The goal is a crystal with an ionisation energy of 7.7 eV. A deviation of up to 0.1 eV is accepted. There are 10 films that contain tungsten to choose from. We calculate them one by one with PBE in Quantum ESPRESSO.

The table below gives the band gap of every candidate. These values come from earlier calculations.

```
candidate        crystal structure    film  band gap (eV)
WSBr(001)                    F-43m  10.1 Å            0.7
Li2WGeO6(11-20)                R-3  10.1 Å            2.2
AlGaWO6(100)               P-42_1m   6.9 Å            2.0
TiWO5(100)                  Pmn2_1   3.8 Å            2.7
CaWO4(001)                  I4_1/a   5.8 Å            4.3
ZnWO4(010)                    P2/c   5.8 Å            3.4
MgWO4(001)                    P2/c  10.0 Å            3.6
NiWO4(001)                    P2/c   9.9 Å            0.6
AlWN2(11-20)                  P3m1   6.0 Å            0.3
TiWO4(001)                  P2_1/c   5.0 Å            0.4
```

In earlier results for films that contain tungsten, the band gap and the ionisation energy mostly rise together. A larger band gap thus points to a higher ionisation energy. This guides the choice. First comes TiWO5(100). Its result is 7.0 eV. Since the result is too low, ZnWO4(010) comes next. Its band gap of 3.4 eV is larger. The calculation gives 7.4 eV. By a straight line through the last two results, the target needs a band gap of about 3.9 eV. We pick MgWO4(001), whose band gap of 3.6 eV is closest. It gives 7.7 eV. The crystal matches the target within the tolerance. The search ends.